Searching crystals that contain zirconium for a chosen formation energy

A formation energy of -3.3882 eV/atom, within 0.1000 eV/atom, is wanted from one of 13 crystals that contain zirconium. Calculations with r2SCAN in the unnamed plane-wave code test the candidates one after another.

We already know the mean nearest-neighbour distances from earlier calculations. They are:

| candidate | structure | mean nearest-neighbour distance (Å) |
|---|---|---|
| Zr2N | CdI2 type | 2.28 |
| ZrNbW2Si4 | Pm | 2.54 |
| ZrTa2C3 | P2/m | 2.25 |
| ZrCoBi | half-Heusler | 2.68 |
| Zr3WN4 | Pm-3m | 2.26 |
| Zr2SiN3 | P-3m1 | 2.10 |
| ZrHfSi4 | P-1 | 2.56 |
| Cs2ZrI6 | Fm-3m | 3.17 |
| ZrHf3CN3 | Amm2 | 2.26 |
| Ba3SrZr2Sn2O12 | I4mm | 2.23 |
| Zr2HfN3 | P2/m | 2.26 |
| Mg2ZrTi3O10 | Cm | 1.92 |
| Zr2TiO6 | P-3m1 | 2.11 |

A guide for crystals that contain zirconium: when the mean nearest-neighbour distance is larger, the formation energy is mostly higher. Earlier results show this.

The first candidate is ZrNbW2Si4. Its formation energy comes out as -0.3407 eV/atom.

Since the value is too high, the next candidate has a smaller mean nearest-neighbour distance. That is Mg2ZrTi3O10, with 1.92 Å. Its result is -3.3177 eV/atom.

This is the crystal we looked for.